For Si2GeN4 (Pm), the biaxial strain in the (001) plane is varied until the effective hole mass comes to 1.082 mₑ within 0.005 mₑ. Runs use Quantum ESPRESSO with PBEsol. Runs are possible only at -1.5, 0, +1.5 and +3 %.

The search starts at 0 % with a result of 1.157 mₑ.

To find the direction from a result that is too high, a second run is made at -1.5 %, giving 1.291 mₑ.

Drawing a straight line through the last two runs puts the target at about +0.8 %. The run at +1.5 %, nearest to it, gives 1.093 mₑ.

The direction was right but the step too short. Going further, to +3 %, gives 1.081 mₑ.

That is close enough to 1.082 mₑ, and no further runs are made.